The aim here is to find the biaxial strain in the (001) plane at which the density of GeO2 (rutile) reaches 6.037 g/cm³, within 0.020 g/cm³. This is done with calculations using PBEsol in VASP. Calculations can only be carried out at the following settings: -1.2, 0, +1.2 and +2.4 %.

Starting at +2.4 %, the calculated value is 5.940 g/cm³. Because stretching a crystal usually lowers its density, and the value at this point is too low, it makes sense to move to 0 %. This run gave 6.144 g/cm³. Following a straight line through the last two points, the target should be reached at about +1.3 %. At +1.2 %, the closest setting available, the result is 6.042 g/cm³. This result is close enough to the target of 6.037 g/cm³, and the search stops after three runs.